Target density of NiPt2IrSi4 (Pm): determination of the biaxial strain in the (100) plane

Calculations with PBE in VASP determine the biaxial strain in the (100) plane at which the density of NiPt2IrSi4 (Pm) comes to 10.741 g/cm³, within 0.020 g/cm³. Settings other than -0.75, 0, +0.75 and +1.5 % are not available.

A first run at 0 % yields 10.855 g/cm³. Because stretching a crystal usually lowers its density, a value that is too high calls for a move to +1.5 %. That setting gives 10.648 g/cm³. A straight line through the last two runs reaches the target at about +0.83 %. The nearest available setting, +0.75 %, gives 10.753 g/cm³. This meets the target within the tolerance, and no further runs are needed.